## What thickness of a film with (010) faces gives HfTi3N2 (Amm2) the surface energy we are after

Calculations with PET-OMAD-S, run in UPET, are used to find the thickness of a film with (010) faces that brings the surface energy of HfTi3N2 (Amm2) to 2.034 J/m², allowing 0.006 J/m² either way. The calculations can only be run at a fixed set of settings, however: 3.5, 6.9, 10.4 and 13.9 Å.

A first calculation at 10.4 Å comes out at 2.069 J/m². This is above the target, but one run alone cannot say in which direction to move. A second run at 6.9 Å gives 2.097 J/m².

Since the result moved the wrong way, 13.9 Å, on the opposite side, comes next, with 2.035 J/m². Close enough to the target of 2.034 J/m², that result ends the search.